Calculations with PET-OMat-S+D3(BJ) in UPET 0.3.1 are used to determine the biaxial strain in the (0001) plane at which GaIn2N3 (P-3m1) attains a density of 7.826 g/cm³, to within 0.030 g/cm³. The calculations, however, can be carried out only at the settings -2, -1, 0, +1 and +2 %, and the answer must therefore be sought among these values.

A first calculation at 0 % yields 8.090 g/cm³. It is known that stretching a crystal usually lowers its density. With the current value too high, this fixes the side on which the search must continue, and the run with +1 % returned 7.966 g/cm³. A linear estimate from the last two results places the target at about +2.1 %, so the next run is made at +2 %, the closest setting available, and gives 7.846 g/cm³. The result falls within the tolerance of the target, and the search is complete after three runs.